The task: find the strain along [100] under uniaxial stress that gives AlInCu2O4 (C2/m) a band gap of 0.962 eV, within 0.005 eV. We use PBEsol in VASP 6.6.1. The available runs use -1, -0.5, 0, +0.5 and +1 %, and nothing lies in between.

At 0 %, the first calculation yields 0.914 eV. The result lies below the target, and one run leaves the direction open. We therefore calculate at -1 % and find 0.960 eV. That is close enough to the target of 0.962 eV, and the search ends here.